Finding a target density among crystals of space group I4/m

Which of 14 crystals of space group I4/m has a density of 6.905 g/cm³, within 0.100 g/cm³? To find out, the density is calculated with PBE in SIESTA 5.4.2 for one candidate at a time.

Before the search begins, the mean atomic mass is known for all candidates. The values are listed below.

```
candidate  mean atomic mass (u)
Zr4HfS10                  57.60
Ba2VBiO6                  63.06
Co4NiSi10                 38.35
VO2                       27.65
Sr2MgWO6                  47.94
Sr2ZnMoO6                 43.26
Ni4W                      83.72
La2ScTiO6                 46.66
PbZrO3                    69.28
Sr2CaMoO6                 40.73
MgCd2MoO6                 44.11
Sr2TiNbO6                 41.20
Ca2MgMoO6                 29.64
Nb4CN4                    48.85
```

Among crystals of space group I4/m, a higher mean atomic mass mostly goes with a higher density, as earlier results show. This tells us which candidates to try first. The first candidate is Ni4W. Its density is 11.843 g/cm³. Too high. Following the rule of thumb, we move to a lower mean atomic mass and calculate MgCd2MoO6 (44.11 u), which gives 6.136 g/cm³. A straight line through the last two results puts the target at a mean atomic mass of about 49.45 u. Of the candidates left, Nb4CN4 comes nearest, at 48.85 u, and it gives 6.914 g/cm³. This value lies within the tolerance of the target, so this crystal is the one we were looking for.